## Shear strain between [100] and [001] as a means of setting the minimum direct gap of MgZnO2 (P-4m2)

The aim is to find the shear strain between [100] and [001] that brings the minimum direct gap of MgZnO2 (P-4m2) to 1.95 eV with a tolerance of 0.01 eV. Calculations are carried out at the AM05 level in SIESTA. The search is restricted to the discrete settings 0, +1.8, +3.6 and +5.4 %.

Starting at 0 %, we obtain 1.99 eV.

With the extreme setting yielding an excessive value in the first run, the remaining candidates all lie on a single side. The subsequent calculation at +3.6 % returns 1.95 eV.

The result agrees with 1.95 eV to within the tolerance, so the search ends here, after two runs in total.